The aim is the thickness of a film with (100) faces that brings the band gap of SrO2 (Cmcm) to 3.20 eV within 0.03 eV. The calculations use LDA in SIESTA. Structural relaxation had been carried out with HSE06 before the present calculations. Calculations are available only at 5.2, 7.7, 10.3 and 12.9 Å.

The first run, at 7.7 Å, gives 2.82 eV. This is below the target, and a single run does not show which way to move, so a second run is made at 12.9 Å. It gives 2.65 eV. We reverse direction to 5.2 Å, since the previous step led away from the target. This gives 3.20 eV. With this, the search for 3.20 eV is complete after three runs.